### Matching a wanted uniaxial stress for Mg2Zn2CdO5 (R3m) by adjusting the strain along [11-20] under uniaxial stress

The task is to find the strain along [11-20] under uniaxial stress that puts the uniaxial stress of Mg2Zn2CdO5 (R3m) at -0.9 GPa, with a tolerance of 0.2 GPa. We calculate with SevenNet-0+D3(BJ), using SevenNet. The available settings are -2, -1, +1 and +2 %. There are no runs at any other setting.

We start at -2 %. That gives -2.0 GPa. We know that more stretching needs more tensile stress. With the current value too low, that points to -1 %, and the run there gives -1.0 GPa. That is close enough to -0.9 GPa, within the tolerance, so the search ends after two runs.